At what thickness of a film with (100) faces does ZnGeN2 (Pna2_1) reach an ionisation energy of 5.532 eV, within 0.009 eV? Calculations with PBE in GPAW can answer that, as follows. Only the following settings can be run: 5.5, 8.3, 11 and 13.8 Å.

Starting at 13.8 Å, the calculation gives 5.471 eV.

The first run used a setting at one end of the range, and its value came out too low. That leaves only the settings on one side, so the next run uses 8.3 Å. It gives 5.530 eV. This result is close enough to 5.532 eV, and the search ends after two runs.